### On the biaxial strain in the (111) plane at which AgCl (rock salt) attains a set minimum direct gap

Target: a minimum direct gap of 3.53 eV for AgCl (rock salt), within 0.01 eV, reached by adjusting the biaxial strain in the (111) plane. Each run is an r2SCAN calculation in GPAW. No settings other than 0, +0.8, +1.6 and +2.4 % are available for runs.

A first run at 0 % gives 3.56 eV. The result from the first run, made at one end of the settings, is too high. The search is thus confined to one side, and +0.8 % follows. The value obtained is 3.54 eV. This is within the tolerance of the target, and the search ends.